# Screening crystals that contain germanium by mean nearest-neighbour distance

Here the goal is a mean nearest-neighbour distance of 2.38 Å, to within 0.02 Å, among 8 crystals that contain germanium. I did the calculations one by one with r2SCAN in the unnamed plane-wave code. These are the candidates and their mean atomic mass, which I already had.

| candidate | mean atomic mass (u) |
|---|---|
| TiSiGe2N4 (I-4) | 34.66 |
| Co3PdSi3Ge (Pm) | 55.01 |
| NiGeAs (half-Heusler) | 68.75 |
| Si8Ge2SnC (P1) | 41.72 |
| Si2GeSnO8 (P1) | 31.29 |
| GeSn5Se6 (C2/m) | 95.00 |
| Si4GeC3 (P3m1) | 27.63 |
| W4SiGe5 (Imm2) | 112.66 |

Earlier results for crystals that contain germanium suggest that the mean nearest-neighbour distance is mostly larger when the mean atomic mass is higher. That guided my choice.

For Si4GeC3, my first candidate, the mean nearest-neighbour distance is 1.95 Å.

To bring the value up, NiGeAs is chosen for its higher mean atomic mass (68.75 u). Result: 2.50 Å.

A straight line through the last two results puts the target at a mean atomic mass of about 59.78 u. Of the candidates left, Co3PdSi3Ge comes nearest with 55.01 u, and it gives 2.29 Å.

After three runs, I have to stop here without a match. Going by the results so far and the rule I used to choose candidates, the crystal I'm after should have a mean atomic mass between 55.01 u and 68.75 u, but none of the candidates I haven't tried yet falls in that range. The closest I got was 2.29 Å for Co3PdSi3Ge.